The strain along [1-100] under uniaxial stress required for a chosen volume per atom in WSe2 (P6_3/mmc)

The volume per atom of WSe2 (P6_3/mmc) depends on the strain along [1-100] under uniaxial stress. We seek the setting that gives 19.70 Å³, within 0.02 Å³, using calculations with PBE+D3(BJ) in GPAW. The admissible settings for a run are -1.6, -0.8, 0, +0.8 and +1.6 %. No other values can be treated.

We begin at 0 %, which yields 19.80 Å³. As the value found so far is too high and stretching a crystal usually gives it more volume, the search continues with -1.6 %. The result at this setting is 19.59 Å³. Drawing a straight line through the two most recent points, we expect the target at roughly -0.76 %. The closest setting we can use is -0.8 %. It gives 19.70 Å³. This agrees with the target within the tolerance, and the search concludes.